The question was at which biaxial strain in the (001) plane the minimum direct gap of CsK3Cl4 (Pm-3m) reaches 5.823 eV, to within 0.001 eV. I've tried to answer it with HSE06 calculations in PySCF 2.15.1. I should mention that the crystal structures were relaxed beforehand with PBE, not with the method used here. Bear in mind that the only settings available for runs are -1.6, -0.8, 0, +0.8 and +1.6 %.

A first calculation at 0 % came out at 5.815 eV. Since the result is below the target and one run says nothing about the direction, I ran a second calculation at −0.8 %, which came to 5.821 eV. That was the right direction but not far enough. Continuing to −1.6 % gave 5.823 eV. That falls within the tolerance, so no further runs were needed.

In case it's useful, here is the full set of runs, in the order they were done.

| strain (%) | minimum direct gap (eV) |
|---|---|
| 0 | 5.815 |
| −0.8 | 5.821 |
| −1.6 | 5.823 |